The aim is to find the biaxial strain in the (0001) plane at which Y2O3 (R-3c) has a maximum zone-centre phonon frequency without LO shift of 574.1 cm⁻¹, within 2.0 cm⁻¹. The maximum zone-centre phonon frequency without LO shift is calculated with PBE in VASP 6.6.1. The available settings are limited to -1.5, -0.75, 0, +0.75 and +1.5 %.

We start at +1.5 %, which gives 548.4 cm⁻¹. Settings on only one side remain after the first run, at an extreme setting, returned a value that is too low. Running +0.75 % next gives 556.9 cm⁻¹. From a linear estimate through the last two points, the target lies at about −0.77 %. The run at the nearest available setting, −0.75 %, gives 573.9 cm⁻¹. The result lies within the tolerance, so the search stops here.